The biaxial strain in the (001) plane that gives ZrHfSn2S8 (C2/m) a chosen mean nearest-neighbour distance

For ZrHfSn2S8 (C2/m), the aim is to locate the biaxial strain in the (001) plane at which the mean nearest-neighbour distance equals 2.570 Å within 0.001 Å. The runs below were done with SevenNet-l3i5 in SevenNet. Calculations for this entry are available only at -2.4, -1.2, 0, +1.2 and +2.4 %.

The first run, at 0 %, gives 2.575 Å.

Given that stretching a crystal usually moves its atoms apart, a result that is too high calls for a move toward -2.4 %. The run there gives 2.563 Å.

A straight line through the last two runs reaches the target at about -1.0 %. The nearest available setting is -1.2 %, which gives 2.570 Å.

With this the result falls inside the tolerance, so no further runs are needed.

The runs described above are listed in the table below in the order in which they were made.

```
strain (%)  mean nearest-neighbour distance (Å)
0                                         2.575
-2.4                                      2.563
-1.2                                      2.570
```